We want to find the pressure at which Ge3Te2Se (C2/m) has a lattice parameter c of 7.14 Å, give or take 0.01 Å. To get there we run r2SCAN calculations in GPAW. The settings we can run are 0, 1, 2, 3 and 4 GPa, and those are the only ones available to us.

A first run at 3 GPa gives 7.03 Å. Here the physics tells us where to go: pressure usually shortens the lattice parameters. Our value is too low, so we step to 2 GPa and get 7.07 Å.

If we draw a straight line through the last two points, it hits the target near 0.3 GPa. So we run at 0 GPa, the closest available setting, and get 7.15 Å. That falls within the tolerance, so we are done.